Which of 12 crystals of space group P-3m1 has a longitudinal speed of sound of 3.2 km/s, to within 0.2 km/s? We calculate the longitudinal speed of sound with SevenNet-l3i5 in SevenNet, one candidate at a time. We already have the mean nearest-neighbour distance for each candidate from previous calculations:

```
candidate   mean nearest-neighbour distance (Å)
CrMoN2                                   2.1102
In2NiPdSn4                               2.7161
CoCu                                     2.4840
Ba2SrNb3O9                               2.2343
Ba3Ti2NbO9                               2.1987
Ag8O3F                                   2.3507
Ti7CrN8                                  2.1287
CdGe2Te3                                 3.0140
ScInCu2O4                                1.9262
ZrVN2                                    2.1838
Zr2HfN3                                  2.2612
LiTi2O3                                  2.0990
```

Earlier results for crystals of space group P-3m1 show that those with a larger mean nearest-neighbour distance mostly have a lower longitudinal speed of sound. This guides the choice of the next candidate.

Our first choice is ScInCu2O4. Its longitudinal speed of sound is 5.7 km/s. That is too high, so next we take a crystal with a larger mean nearest-neighbour distance: Ag8O3F, whose mean nearest-neighbour distance is 2.3507 Å. It gives 4.0 km/s. The linear estimate from the last two results places the target near a mean nearest-neighbour distance of 2.5505 Å. The closest remaining candidate is CoCu, at 2.4840 Å, which yields 5.5 km/s. The result for CoCu runs against the guide and away from the target, which shows that the mean nearest-neighbour distance alone does not settle the matter. The search continues. To bring the value down, we pick In2NiPdSn4, whose mean nearest-neighbour distance of 2.7161 Å is larger. This yields 3.1 km/s. The search is therefore over: this crystal meets the requirement.